Which of 13 titanium vacancies has a defect formation energy of 5.108 eV, within 0.400 eV? We calculate the defect formation energy for one candidate at a time with PBE in the unnamed plane-wave code.

Below is the outward shift of the neighbours for each candidate. These values come from earlier calculations.

```
candidate,crystal structure,defect,mean outward shift of neighbours (Å)
BaTiO3,Cmm2,"Ti vacancy, +2.4% biaxial strain in the (110) plane, cell of 29 atoms",0.316
Ti4NiPt3Si8,Pm,"Ti vacancy (next to 2 Pt and 6 Si), cell of 31 atoms",-0.208
Ti9WGe6,Amm2,"Ti vacancy (site 1 of 4), cell of 31 atoms",-0.064
ZrTi3O8,C222,"Ti vacancy (site 1 of 2), cell of 35 atoms",0.363
LuTiSi,P4/nmm,"Ti vacancy, cell of 23 atoms",-0.030
TiB,Pnma,"Ti vacancy, cell of 31 atoms",0.031
ZrTi2N3,I4/mmm,"Ti vacancy, cell of 29 atoms",0.091
Ti3Ta3Cu2Ru4,P-3m1,"Ti vacancy (8-fold site), cell of 35 atoms",0.023
Ba3Ti2TaO9,P4/mmm,"Ti vacancy, cell of 29 atoms",0.154
TiSiGe,C2/c,"Ti vacancy, cell of 35 atoms",-0.042
TiPtSi,Pnma,"Ti vacancy, cell of 23 atoms",-0.016
Ti2CoNiSi8,Cmmm,"Ti vacancy, cell of 23 atoms",-0.046
HfTiSi2,P2_1/m,"Ti vacancy, cell of 31 atoms",-0.062
```

In earlier results for titanium vacancies, the outward shift of the neighbours and the defect formation energy mostly rise together. A larger outward shift of the neighbours points to a higher defect formation energy. This guides the search. First we calculate the Ti vacancy in BaTiO3. The defect formation energy is 13.444 eV. The result is above the target. Next is the Ti vacancy in LuTiSi, whose outward shift of the neighbours is smaller, at -0.030 Å. It gives 2.582 eV. A linear estimate from the last two results gives an outward shift of the neighbours of about 0.050 Å. The closest remaining candidate is the Ti vacancy in TiB, at 0.031 Å. The result is 5.020 eV. This crystal meets the target of 5.108 eV. The search ends here.